The aim is to find the strain along [010] under uniaxial stress at which Ga3As2P (Cm) has a maximum zone-centre phonon frequency without LO shift of 304.7 cm⁻¹, within 0.9 cm⁻¹. The runs use GFN1-xTB in tblite. Calculations are available only at -2, -1, 0, +1 and +2 %.

The first run, at 0 %, gives 312.8 cm⁻¹.

This is too high. One run does not show which way to go. A second run is made at +2 %. It gives 304.5 cm⁻¹.

The value is within the tolerance of the target, so the search stopped.

Interpolating between the runs, exactly 304.7 cm⁻¹ corresponds to about +1.95 %.